At which share of O replaced by Te does SrO (rock salt) reach a lattice parameter a of 5.1898 Å, within 0.0800 Å? We settle this with PBE calculations done in CP2K. We can run the calculation at 0, 25, 50, 75 and 100 %, but not at settings between these values.

Our first calculation was done at 100 %. It gives 6.7371 Å.

The first run already used the setting at the end of the range, and its value came out too high. Only settings on one side remain, so the next run used 75 %, which gave 6.5040 Å.

The last step went the right way but not far enough, so the next run is at 50 %, further on. It gives 6.2039 Å.

Since the last step did not go far enough, the next setting is 25 %, further in the same direction, with a result of 5.7980 Å.

The direction was right, but the step was too short. At 0 %, further along, the result is 5.2088 Å.

This lies close enough to the target value of 5.1898 Å, so no further runs are needed.